Using Quantum ESPRESSO and PBEsol, we sought the biaxial strain in the (0001) plane at which the phonon-limited hole mobility at 300 K in the strained plane of ZnS (wurtzite) comes to 34.3 cm²/(V s), with a tolerance of 0.1 cm²/(V s). For the mobility, the bands were fitted to HSE06 in VASP, and the electron–phonon couplings come from a GGA in Quantum ESPRESSO. No setting other than 0, +1, +2 and +3 % can be run.

At 0 %, the starting value is 45.9 cm²/(V s). Since the first run was already at an end of the range and came out too high, all remaining settings lie on one side. +2 % is next and gives 34.6 cm²/(V s).

Right direction, too short a step. Going on to +3 % gives 34.3 cm²/(V s). The target, 34.3 cm²/(V s), is met within tolerance, and the search ends.

All runs, in the order made:

```
strain (%)  phonon-limited hole mobility at 300 K in the strained plane (cm²/(V s))
0                                                                              45.9
2                                                                              34.6
3                                                                              34.3
```